### Finding the biaxial strain in the (001) plane at which RuO4 (C2/c) reaches a target volume per atom

Calculations with HSE06+D3 in VASP are used to find the biaxial strain in the (001) plane at which the volume per atom of RuO4 (C2/c) equals 16.9 Å³ to within 0.1 Å³. Only the settings -2, -1, 0, +1 and +2 % were available for the runs.

With 0 % as the first setting, the result is 16.4 Å³. It is known that stretching a crystal usually gives it more volume. With the present value too low, the next run therefore uses +2 %, which yields 16.9 Å³. Here the tolerance is met, and the search stops after two runs in total.